The search concerns 14 crystals of space group P6/mmm. The aim is to find one with a maximum zone-centre phonon frequency without LO shift of 831.97 cm⁻¹ ± 30.00 cm⁻¹, calculating the candidates one at a time with r2SCAN in GPAW. Earlier calculations provide the following mean nearest-neighbour distance for the candidates.

| candidate | mean nearest-neighbour distance (Å) |
|---|---|
| VB2 | 1.9159 |
| NbB2 | 2.0078 |
| Li2Ag | 2.6596 |
| LiAu2 | 2.7366 |
| IrPb | 2.8053 |
| HfTiB4 | 2.0038 |
| LiAg2 | 2.7270 |
| LiZn2 | 2.5670 |
| SrGa2 | 2.8194 |
| NaHg2 | 3.0563 |
| HfB2 | 2.0465 |
| Li2Pd | 2.5261 |
| SrSi2 | 2.6958 |
| Ti | 2.6976 |

Previous results for crystals of space group P6/mmm relate the two properties. Those with a larger mean nearest-neighbour distance mostly have a lower maximum zone-centre phonon frequency without LO shift, and this directs the choice.

For the first candidate, Ti, the calculated maximum zone-centre phonon frequency without LO shift is 236.93 cm⁻¹.

To raise the value, a candidate with a smaller mean nearest-neighbour distance is taken: VB2, at 1.9159 Å. The result is 927.43 cm⁻¹.

The last two results, taken on a straight line, point to a mean nearest-neighbour distance near 2.0240 Å. The next candidate is therefore NbB2, at 2.0078 Å, which gives 800.02 cm⁻¹.

A linear estimate places the target at a mean nearest-neighbour distance of about 1.9848 Å. Among those not yet calculated, HfTiB4 comes closest with 2.0038 Å. It yields 857.97 cm⁻¹.

The result matches the target of 831.97 cm⁻¹ within the tolerance. This crystal is the one looked for.